# Searching films with (11-20) faces for a target ionisation energy

One at a time, 13 films with (11-20) faces are calculated with HSE06@PBE in GPAW until one gives an ionisation energy of 6.74 eV within 0.07 eV. Before the present calculations, each structure was relaxed with PBEsol.

The table below lists the band gap of each candidate, known from earlier calculations.

\begin{tabular}{lrrr}
\hline
candidate & crystal structure & film & band gap (eV) \\
\hline
ZnS(11-20) & P6\_3mc & 9.5 Å & 3.8 \\
KBiS2(11-20) & R-3m & 8.2 Å & 2.7 \\
CaCdF4(11-20) & R-3m & 3.8 Å & 6.5 \\
YAlO3(11-20) & P3m1 & 6.6 Å & 5.2 \\
CdS(11-20) & wurtzite & 8.2 Å & 2.8 \\
GaInN2(11-20) & P3m1 & 6.7 Å & 1.8 \\
In2AsP(11-20) & R3m & 6.3 Å & 1.0 \\
CdSe(11-20) & wurtzite & 10.8 Å & 2.2 \\
AlP(11-20) & wurtzite & 9.7 Å & 2.6 \\
Zn2TeSe(11-20) & P3m1 & 8.3 Å & 2.8 \\
CsKBr2(11-20) & P-3m1 & 9.4 Å & 5.2 \\
MgZn3Se2S2(11-20) & P3m1 & 3.9 Å & 4.1 \\
Al2GaAs3(11-20) & P3m1 & 6.0 Å & 0.9 \\
\hline
\end{tabular}

For films with (11-20) faces, earlier results show that a larger band gap mostly goes with a higher ionisation energy. This trend guides the choice of the next candidate. The first candidate, CaCdF4(11-20), gives an ionisation energy of 9.15 eV. A smaller band gap is needed, and AlP(11-20) (2.6 eV) is calculated next, returning 6.27 eV. Next is ZnS(11-20), whose band gap of 3.8 eV is larger. Its result is 6.94 eV. Next is CdS(11-20), whose band gap of 2.8 eV is smaller. Its result is 6.78 eV. With this, the crystal sought is found after four runs.